Choosing the share of In replaced by Al that gives GaInSb2 (C222) a wanted lattice parameter a

This search concerns GaInSb2 (C222) and its lattice parameter a. The target is 3.1572 Å, with a tolerance of 0.0040 Å. The setting to vary is the share of In replaced by Al, and the runs use PBEsol in VASP 6.6.1. We can run calculations at the following settings only: 0, 33.3, 66.7 and 100 %.

The search starts at 33.3 %. The result is 3.1473 Å.

The value so far is too low. The direction of change is not yet known. A run at 100 % is made to find it. It gives 3.1263 Å.

A straight line through the last two runs reaches the target at about 2 %. The nearest available setting is 0 %. It gives 3.1648 Å.

The settings 0 % and 33.3 % are neighbours. The target of 3.1572 Å lies between their results. Neither result is within the tolerance. The closer one comes from 0 %, with 3.1648 Å. A straight line between the two results reaches the target at about 14 %.